Goal: a birefringence of 0.010 (tolerance 0.001) for ThGeO4 (I4_1/a), by adjusting the biaxial strain in the (001) plane. Method: r2SCAN in the unnamed plane-wave code. My runs are restricted to a fixed set of settings, namely -1.5, -0.75, 0, +0.75 and +1.5 %.

I began with a run at +1.5 %, which gave -0.010. Because the first result was too low at the extreme setting, only one side of the range is left to search. I took 0 % next and obtained 0.000. The linear estimate from the two latest runs is −1.50 %. Taking the nearest setting, −1.5 %, I obtained 0.013. The results at −1.5 % and 0 % enclose the target. A run at −0.75 % gave 0.006. I found no setting that gives 0.010 within the tolerance. The settings −1.5 % and −0.75 % are adjacent, and their results lie on either side of the target without reaching it. Of the two, −1.5 % comes closest with 0.013. Interpolating linearly, the target would be reached at about −1.18 %.